Crystals that contain magnesium and their mean nearest-neighbour distances: finding a match

We're looking among 13 crystals that contain magnesium for one with a mean nearest-neighbour distance of 2.52 Å, give or take 0.04 Å. Each candidate is calculated with PET-OMat-S+D3(BJ) in UPET, one after the other. Here's the mean atomic mass of each candidate, known before we start.

| candidate | structure | mean atomic mass (u) |
|---|---|---|
| Mg4TeSe2S | Pm | 52 |
| CaMg2Bi2 | P-3m1 | 101 |
| Mg3Bi2 | P-3m1 | 98 |
| Mg2GeSnN4 | Pc | 37 |
| K4Mg3NiF12 | Im-3m | 26 |
| NaLaMg4As4 | P2/m | 56 |
| Mg4Pb2I11Br | Pm | 110 |
| Mg3ZnSe2S2 | Fmm2 | 45 |
| Mg3Zn3Te5S | P3m1 | 78 |
| Mg2ZnSnO4 | I4mm | 37 |
| Mg2IBr3 | P3m1 | 69 |
| MgCdSe2 | P3m1 | 74 |
| MgZn2Si3N6 | Cm | 27 |

The choice is guided by earlier results for crystals that contain magnesium, in which a higher mean atomic mass mostly came with a larger mean nearest-neighbour distance. For the first run we take Mg2IBr3 and get 2.72 Å. We're over the target, so the next candidate should have a lower mean atomic mass. NaLaMg4As4 has 56 u, and it comes out at 2.72 Å. Since that's too high, we look for a lower mean atomic mass. For Mg3ZnSe2S2 the mean atomic mass is 45 u, and the result is 2.42 Å. If we draw a straight line through the last two points, the target sits at a mean atomic mass near 49 u. The closest remaining candidate is Mg4TeSe2S, at 52 u, which gives 2.53 Å. That meets the target of 2.52 Å within the tolerance, so this crystal is the answer. The search took four runs.